The task: find, among 13 crystals of space group I4/mmm, a crystal whose formation energy equals -0.5273 eV/atom to within 0.0300 eV/atom. PW91 calculations in VASP handle one candidate at a time.

From earlier calculations we already know the volume per atom of every candidate. The table collects these values.

| candidate | volume per atom (Å³) |
|---|---|
| Ga3W | 15.6 |
| CoNi2Sn6 | 20.6 |
| CoNi2Ge6 | 15.7 |
| CoNi2Si6 | 13.2 |
| Ta2W | 17.5 |
| Al6CoNi2 | 15.2 |
| NbGa3 | 16.1 |
| NbSi2 | 15.0 |
| TiAl8Co4 | 13.6 |
| HfAl8Co4 | 13.8 |
| Si2Sn | 20.0 |
| ZrAl8Co4 | 13.9 |
| Hf3Ti2N5 | 11.0 |

Among crystals of space group I4/mmm, a larger volume per atom mostly goes with a higher formation energy, according to earlier results. This guides our choice of candidates. The search begins with Al6CoNi2 and obtains -0.4377 eV/atom. The result exceeds the target. Next comes NbSi2, whose volume per atom is smaller at 15.0 Å³, and it yields -0.4045 eV/atom. With NbSi2, the value moves the wrong way, which shows that the volume per atom is not the only factor. We keep searching. We need a smaller volume per atom and take ZrAl8Co4, with 13.9 Å³. It returns -0.5371 eV/atom. That matches the target -0.5273 eV/atom within the tolerance, and the search stops at this crystal after three runs.